### Pressure as a handle on the density of Ti2InC (P6_3/mmc)

At which pressure does the density of Ti2InC (P6_3/mmc) come to 6.43 g/cm³, within 0.01 g/cm³? Calculations with PBEsol in the unnamed code answer this. Keep in mind that calculations are possible at 0, 0.3, 0.7, 1.5 and 3 GPa only.

We start at 0 GPa and obtain 6.30 g/cm³. So far the result is too low, and it is known that pressure raises the density. The search therefore continues with 0.7 GPa and obtains 6.33 g/cm³.

Next, a linear estimate from the last two runs gives about 3.03 GPa, so the run is made at 3 GPa. It gives 6.43 g/cm³. With this, the result is within the tolerance and we stop after three runs.